# Adjusting biaxial strain in the (010) plane to reach a target density of states near the Fermi level in Ti2Nb3Mo3 (Pmm2)

The aim is to find the biaxial strain in the (010) plane at which the density of states near the Fermi level of Ti2Nb3Mo3 (Pmm2) reaches 1.220 states/eV per atom, within 0.006 states/eV per atom, using r2SCAN calculations in VASP. For now, the runs are limited to the settings -1.2, 0, +1.2 and +2.4 %.

The search begins at 0 %, which gives 1.179 states/eV per atom.
The result lies below the target. To find out which way to move, a second run is made at -1.2 %, giving 1.124 states/eV per atom.
Using a straight line through the two latest results gives about +0.9 %, and the run at +1.2 %, the nearest setting, gives 1.219 states/eV per atom.
That is close enough to 1.220 states/eV per atom, and the search stops after three runs.

Below, the runs described in this report are given in the order in which they were performed.

| strain (%) | DOS within 0.2 eV of the Fermi level (states/eV per atom) |
|---|---|
| 0 | 1.179 |
| -1.2 | 1.124 |
| 1.2 | 1.219 |